Exercise: at which biaxial strain in the (100) plane does the strain normal to the plane of Al2Ru (Fddd) reach −0.227 %, within 0.050 %? We answer this with PBEsol calculations in the unnamed plane-wave code. Consider only -1, -0.5, +0.5 and +1 %, since runs at any other setting are not possible here.

A first calculation at +1 % gives −0.512 %. The value so far is too low. Since a crystal that is stretched in a plane usually gets thinner across it, the next setting is −0.5 %. It gives 0.260 %. From the last two runs, a linear estimate gives +0.45 %. The run at the nearest setting, +0.5 %, yields −0.255 %. The value is accepted. In total, three runs were made.